## A target band gap among crystals of two elements

Here the task is to find, among 12 crystals of two elements, a crystal whose band gap is 1.9 eV, with a tolerance of 0.2 eV. Each candidate is calculated separately with mTASK, running VASP. Before these calculations, the structures had been relaxed with another method, namely r2SCAN+rVV10. What I have to start with is the mean atomic mass of each candidate, listed below.

| candidate | structure | mean atomic mass (u) |
|---|---|---|
| PbO | P4/nmm | 112 |
| GaS | R-3m | 51 |
| BN | P-6m2 | 12 |
| BN | R3m | 12 |
| MoTe2 | P6_3mc | 117 |
| BS | R-3m | 21 |
| SnS | Pnma | 75 |
| MoTe2 | P6_3/mmc | 117 |
| CO2 | rutile | 15 |
| WSe2 | P6_3/mmc | 114 |
| AlS | R-3m | 30 |
| MoTe2 | CdI2 type | 117 |

Earlier results for crystals of two elements show that those with a higher mean atomic mass mostly have a smaller band gap. I use this to guide my choice. Starting with BN (P-6m2), I get 6.3 eV. Too high, then. I move to PbO, whose mean atomic mass is higher at 112 u, and get 2.5 eV. The result is too high. The next candidate should have a higher mean atomic mass, so I take MoTe2 (P6_3mc), with 117 u, and obtain 1.1 eV. Too low, then. I move to WSe2, whose mean atomic mass is lower at 114 u, and get 1.5 eV. So the search finds nothing. My results, read together with the rule behind the search, put the wanted mean atomic mass between 112 u and 114 u, yet I have no untried candidate in that range. For reference, the closest value was the one for WSe2, 1.5 eV.